# Minimum direct gap of crystals of two elements: screening for a target value

Task: among 11 crystals of two elements, find one with a minimum direct gap of 1.427 eV ± 0.200 eV. Candidates are calculated one by one with PBE in ABINIT 10.8.3. The table below lists the formation energy for each candidate, as obtained in earlier calculations.

```
candidate    structure  formation energy (eV/atom)
HfO2            rutile                      -3.456
ZnS             P6_3mc                      -0.819
GaAs       zinc blende                      -0.350
KI           rock salt                      -1.607
Al2O3             R-3c                      -2.981
ZnS          NiAs type                      -0.479
AlP        zinc blende                      -0.637
BAs        zinc blende                      -0.026
CdS        zinc blende                      -0.655
SnS               Pnma                      -0.454
SrF2          fluorite                      -3.935
```

For crystals of two elements, a higher formation energy has mostly been found together with a smaller minimum direct gap in earlier results. The next candidate was selected on this basis. The search begins with AlP, which gives 3.073 eV. Since the result is too high, GaAs follows, its formation energy being higher at -0.350 eV/atom. It gives 0.147 eV. From a straight line through the latest two points, a formation energy of about -0.476 eV/atom is expected. ZnS (NiAs type) (-0.479 eV/atom) is calculated next: 1.501 eV. With this result the search ends, since this crystal is the one being looked for.